Among 12 crystals that contain lanthanum, I looked for one with a maximum zone-centre phonon frequency without LO shift of 172.4 cm⁻¹ within 20.0 cm⁻¹, calculating the maximum zone-centre phonon frequency without LO shift with MACE-MPA-0 in MACE 0.3.16 for one candidate at a time. The candidates and their known mean atomic masses are shown in the table below.

| candidate | structure | mean atomic mass (u) |
|---|---|---|
| Na2La2Sb2O | Imm2 | 83.3 |
| La2ZnSiO6 | R-3 | 46.7 |
| La2YCu3O6 | C2/m | 54.4 |
| LaZn2InAs | P4/nmm | 91.9 |
| BaCaLaAsO6 | F-43m | 48.7 |
| LaMn2Ge2C | P4/mmm | 67.7 |
| La2ScInO6 | P2_1/c | 53.4 |
| La2ZrPbO6 | R32 | 67.2 |
| BaLaTiAlO6 | F-43m | 44.7 |
| LaGe3 | Cu3Au type | 89.2 |
| LaB6 | Pm-3m | 29.1 |
| La2AsO2 | I4/mmm | 76.9 |

The choice of candidates was guided by earlier results for crystals that contain lanthanum, in which a higher mean atomic mass was mostly accompanied by a lower maximum zone-centre phonon frequency without LO shift.

I began with La2ZrPbO6 and found a maximum zone-centre phonon frequency without LO shift of 680.7 cm⁻¹. The value exceeds the target. I therefore chose a candidate with a higher mean atomic mass, namely LaZn2InAs (91.9 u), and obtained 188.9 cm⁻¹. With this result inside the tolerance, I identified this crystal as the one sought.